The question here is the strain along [0001] under uniaxial stress at which Si3C (P3m1) attains a maximum zone-centre phonon frequency without LO shift of 703.8 cm⁻¹, within 1.0 cm⁻¹, and it is answered by calculations with PET-OMAD-S in UPET. Runs could be performed at -0.5, 0, +0.5 and +1 % and at no other settings.

The search begins at 0 %, which gives 697.5 cm⁻¹. A second run at +1 % is needed, because the value is too low and one run does not reveal which way to move. It gives 681.9 cm⁻¹. Drawing a straight line through the last two results puts the target near -0.40 %, so the next run is at -0.5 %, the closest setting available. It gives 704.4 cm⁻¹. Since this is within the tolerance of the target value, the search was complete after three runs.